Choosing among crystals that contain indium to match a set band gap

This page records a search among 8 crystals that contain indium for a band gap of 1.533 eV, with a tolerance of 0.050 eV. Each candidate is calculated in turn with r2SCAN+D4 in VASP 6.6.1. The crystal structures were relaxed beforehand with LDA.

The following table lists the candidates together with their mean atomic mass, known beforehand.

| candidate | structure | mean atomic mass (u) |
|---|---|---|
| In2Ag2Se3S | C2 | 89 |
| GaInS3 | Cm | 56 |
| GaInAg2Te4 | I-4 | 114 |
| AlIn3As3P | R3m | 78 |
| Al2GaInO6 | Cm | 33 |
| InAlN2 | P3m1 | 42 |
| GaInAg2Te4 | Ama2 | 114 |
| InAlN2 | Cm | 42 |

Earlier results for crystals that contain indium show that those with a higher mean atomic mass mostly have a smaller band gap, which guides the choice.

1. The first candidate is In2Ag2Se3S, and its band gap comes out as 0.481 eV.
2. The result is too low. Choosing a lower mean atomic mass, we take GaInS3, whose mean atomic mass is 56 u, and get 1.524 eV.

This crystal is the one sought, which ends the search after two runs.